This part asks at which pressure the volume per atom of Pt3Sn (Cu3Au type) comes to 16.435 Å³, with a tolerance of 0.030 Å³. To answer this, calculations were run with PBE in VASP 6.6.1. Calculations can only be carried out at the following settings: 0, 2, 4, 6 and 8 GPa.

The value at 0 GPa, the first setting tried, is 16.737 Å³. Because pressure lowers the volume per atom, and the value at this point is too high, it makes sense to move to 4 GPa. This run gave 16.420 Å³. This is within the tolerance of the target, so the search ends here. If the runs are interpolated, the setting for exactly 16.435 Å³ comes out as about 3.81 GPa.